# Search over biaxial strain in the (110) plane for a wanted mean nearest-neighbour distance of Y2O3 (P-42_1c)

This workflow looks for the biaxial strain in the (110) plane that brings the mean nearest-neighbour distance of Y2O3 (P-42_1c) to 2.158 Å, allowing a deviation of 0.001 Å, and answers the question with PBEsol calculations in VASP. Runs are possible only at the following settings: 0, +0.8, +1.6 and +2.4 %.

Starting at 0 %, the workflow obtains 2.154 Å. The latest result is too low. The next setting is taken from the side indicated by the fact that stretching a crystal usually moves its atoms apart, so the search proceeds to +0.8 %, where the value is 2.158 Å. With this, the target of 2.158 Å is met within the tolerance, and no further runs are needed.